**Pressure needed for a chosen lattice parameter a in WSnO5 (I4mm)**

I look for the pressure that gives WSnO5 (I4mm) a lattice parameter a of 5.2382 Å, within 0.0010 Å. Method: LDA, run in the unnamed plane-wave code. The available settings are 0, 3, 6 and 12 GPa, and nothing in between.

The first run, at 0 GPa, gives 5.2508 Å.

So far the result is too high. I know that pressure usually shortens the lattice parameters. That points to 6 GPa, and there I got 5.2308 Å.

The last two points, joined by a straight line, put the target near 3.8 GPa. Closest available: 3 GPa. It gives 5.2381 Å.

This is close enough to 5.2382 Å. The search ends after three runs.